Using GLLB-SC in GPAW, we search for the biaxial strain in the (001) plane at which the effective electron mass of Li3TaTe4O12 (P1) lies within 0.008 mₑ of 1.231 mₑ. The calculations were done on structures relaxed beforehand with a separate method, PBE. Runs are available only at -2.25, -1.5, -0.75 and 0 %, and no intermediate settings may be used.

Our first run is made at -0.75 %, and it gives 1.287 mₑ.

The value is above the target. Since one run alone does not show the direction, we try -1.5 % next and obtain 1.235 mₑ. This is within the tolerance of the target, so the search ends here.